At which biaxial strain in the (010) plane does the volume per atom of ZrTi9Ge6 (Amm2) come to 16.84 Å³, within 0.04 Å³? Calculations with PET-OMat-S in UPET answer this. Runs are available only at the following settings: -1.6, -0.8, 0, +0.8 and +1.6 %.

The search starts at 0 %, which gives 16.55 Å³. Going to +0.8 % is the natural next step, because the value is too low and stretching a crystal usually gives it more volume. The run at +0.8 % gives 16.73 Å³. A linear estimate from the last two runs points to about +1.29 %. The run is made at +1.6 %, the nearest available setting, and yields 16.91 Å³. Between +0.8 % and +1.6 % there is no available setting, and neither of them comes within the tolerance of the target. The target, 16.84 Å³, still lies between their two results. The closer of the pair is +1.6 %, at 16.91 Å³, and a straight-line estimate places the target at about +1.29 %.